Take CdGeO3 (R-3c). Which pressure gives it a volume per atom of 10.151 Å³, to within 0.040 Å³? We'll find out by running rSCAN in VASP. Runs are possible at 0, 5, 10 and 20 GPa. That's the full list.

The first run is at 0 GPa, and it gives 10.378 Å³. So far the value is too high. We know that pressure lowers the volume per atom. So the next setting is 5 GPa. It gives 10.158 Å³. This one is within the tolerance. So we are finished. It took two runs.